Here the question is which of 10 crystals that contain gallium gives an effective electron mass of 0.660 mₑ. A deviation of 0.020 mₑ is allowed. The effective electron mass is calculated candidate by candidate, using MVS in VASP. The geometries were not relaxed in this step. They had been relaxed with r2SCAN before. For each candidate, the minimum direct gap has already been calculated. The values are collected below.

| candidate | structure | minimum direct gap (eV) |
|---|---|---|
| GaAg2BiS4 | I-42m | 1.5 |
| LiGaS2 | I-42d | 4.2 |
| GaAuS2 | I-42d | 1.1 |
| AlGaAg2S4 | I-42m | 2.1 |
| NaGaS2 | I-42d | 4.0 |
| Al2Ga2SbAs3 | Amm2 | 1.3 |
| Be2GaCuS4 | I-42m | 3.0 |
| GaTlCu2S4 | I-42m | 0.3 |
| Ga2CuAsS2 | I-4m2 | 0.9 |
| ScGaCu2S4 | I-42m | 1.6 |

For crystals that contain gallium, earlier results link two properties. When the minimum direct gap is larger, the effective electron mass is mostly larger. The search follows this trend. Start with ScGaCu2S4. The calculation gives 0.895 mₑ. That is too high. So the next crystal should have a smaller minimum direct gap. The choice is GaTlCu2S4, with a minimum direct gap of 0.3 eV. It gives 0.102 mₑ. A linear estimate from the last two results gives a minimum direct gap of about 1.2 eV. GaAuS2 is nearest among those left. Its minimum direct gap is 1.1 eV, and it gives 0.162 mₑ. The value is too low. The next crystal, GaAg2BiS4, has a larger minimum direct gap: 1.5 eV. It gives 0.653 mₑ. The value lies within the tolerance. The crystal we wanted has been found.